Finding the biaxial strain in the (001) plane at which HgZnTe2 (P-4m2) has the desired mean nearest-neighbour distance

The aim is to find the biaxial strain in the (001) plane at which the mean nearest-neighbour distance of HgZnTe2 (P-4m2) comes to 2.6791 Å, within 0.0007 Å. Calculations with LDA in SIESTA 5.4.2 are used for this. Calculations are possible at 0, +0.5, +1 and +1.5 % and at no other settings.

Starting at +0.5 %, the result is 2.6808 Å. The value obtained is too high. Physically, stretching a crystal usually moves its atoms apart. The search accordingly proceeds to 0 %, with a result of 2.6775 Å. Result: no setting found. The target (2.6791 Å) lies between the values from 0 % and +0.5 %, two neighbouring settings, and both miss the tolerance. The closest value is 2.6775 Å, from 0 %. A linear estimate between them gives about +0.24 %.